The task is to pick, from 10 point defects in crystals that contain aluminium, one with a maximum gap near the Fermi level of 1.102 eV, allowing 0.100 eV either way. The maximum gap near the Fermi level of each candidate is calculated with PBEsol in Quantum ESPRESSO, one at a time. The table below lists the distance to the site's neighbours for each candidate, taken from earlier calculations.

| candidate | crystal structure | defect | mean distance to neighbours (Å) |
|---|---|---|---|
| AlP | zinc blende | Cd-doped, cell of 32 atoms | 2.507 |
| VAlC2 | P6_3mc | Pb-doped, cell of 32 atoms | 2.208 |
| Al2InAs3 | P3m1 | Mg-doped, −1% biaxial strain in the (0001) plane, cell of 24 atoms | 2.548 |
| Al5InAs4P2 | Pmm2 | O-doped, cell of 24 atoms | 2.055 |
| LaAlO3 | R-3c | 12.5% Sr | 2.713 |
| YScAlN3 | P3m1 | Pb-doped, cell of 24 atoms | 2.283 |
| AlBPN | R3m | O-doped, cell of 28 atoms | 1.739 |
| ZnAlAsSe | R3m | P-doped, cell of 28 atoms | 2.306 |
| HfZnAl4N6 | Cm | 5.56% O | 2.139 |
| AlInP2 | R3m | 14.3% Sn | 2.618 |

Earlier results for point defects in crystals that contain aluminium show that those with a larger distance to the site's neighbours mostly have a larger maximum gap near the Fermi level. We used this to guide our choice of candidates.

First we calculate Mg-doped Al2InAs3, which gives 0.801 eV. This is too low, so we next take a crystal with a larger distance to the site's neighbours: AlInP2 with 14.3% Sn, whose distance to the site's neighbours is 2.618 Å. It gives 1.070 eV. The calculation for AlInP2 with 14.3% Sn gives 1.070 eV, which meets the target. We needed two runs in all.